### Searching tellurium-doped crystals for a target substitution energy

Which of 14 tellurium-doped crystals has a substitution energy of 8.519 eV, within 0.300 eV? The substitution energy is calculated for one candidate at a time, with r2SCAN in the unnamed code. The distance to the site's neighbours of each candidate is known from earlier calculations. The table below lists them.

| candidate | crystal structure | defect | mean distance to neighbours (Å) |
|---|---|---|---|
| Si3N4 | P31c | Te-doped, cell of 28 atoms | 2.054 |
| In2Ge2O7 | Fd-3m | Te-doped, cell of 44 atoms | 2.436 |
| WO3 | P4/ncc | Te-doped, cell of 32 atoms | 1.891 |
| TaSn2Se3S3 | – | Te-doped, sheet, cell of 27 atoms | 2.907 |
| Ag2HgSnSe2S2 | C2 | Te-doped, cell of 32 atoms | 2.789 |
| YAlAsP | Pmm2 | Te-doped, cell of 32 atoms | 2.883 |
| Hf3N4 | I-43d | Te-doped, cell of 56 atoms | 2.397 |
| Al4SbAsP2 | R3m | Te-doped, cell of 32 atoms | 2.682 |
| Zn2SeS | P-4m2 | Te-doped, cell of 32 atoms | 2.591 |
| La2CuO4 | I4/mmm | Te-doped, cell of 35 atoms | 2.176 |
| La6Bi3SbAs2 | C2/m | Te-doped, cell of 36 atoms | 3.343 |
| ZnGeSb2 | I-42d | Te-doped, cell of 32 atoms | 2.737 |
| In3Sb2P | P3m1 | Te-doped, cell of 24 atoms | 2.926 |
| InS | Pnnm | Te-doped, cell of 32 atoms | 2.830 |

Guide for this search: among tellurium-doped crystals, those with a larger distance to the site's neighbours mostly have a lower substitution energy. This comes from earlier results.

The first candidate is Te-doped InS. Its substitution energy comes out as 0.916 eV.

That is too low. Next comes a crystal with a smaller distance to the site's neighbours: Te-doped Si3N4, at 2.054 Å. It gives 8.550 eV.

The target was 8.519 eV. This crystal meets it. No further candidates are needed.